### Biaxial strain in its plane and the ionisation energy of ZrSnF6 (single layer): locating a target value

Find the biaxial strain in its plane for which the ionisation energy of ZrSnF6 (single layer) equals 6.953 eV, within 0.004 eV. The calculations use PBE and run in Quantum ESPRESSO 7.5. The runs can be done at -1, -0.5, 0, +0.5 and +1 %. No other settings are possible.

The first run is at +1 %. It gives 7.016 eV. The first run used a setting at one end of the range, and its value is too high. Only settings on one side remain. The next run uses 0 %. It gives 6.973 eV. A straight line through the last two runs reaches the target at about −0.47 %. The nearest setting available is −0.5 %. It gives 6.952 eV. That is within the tolerance, and no further run is needed.